At what share of I replaced by Br does the band gap of BiSbI6 (single layer) come to 2.51 eV, within a tolerance of 0.01 eV? Calculations with PBEsol in FLEUR are used to find out. Before these calculations, each structure was relaxed with PBE. For this question the available runs cover 0, 16.7, 66.7, 83.3 and 100 % only.

The first run, at 16.7 %, gives 2.29 eV.

That falls short of the target, but one run alone does not reveal the direction to take. A second run at 66.7 % yields 2.40 eV.

The direction is right but the distance too short. At 83.3 %, further along, the value comes out at 2.43 eV.

Still short of the target after a step in the right direction, the next run goes on to 100 % and gives 2.51 eV.

This meets the target of 2.51 eV within the tolerance, and the search is complete.

The table that follows lists each of these runs in turn, in the order they were made.

```
share replaced (%)  band gap (eV)
16.7                         2.29
66.7                         2.40
83.3                         2.43
100                          2.51
```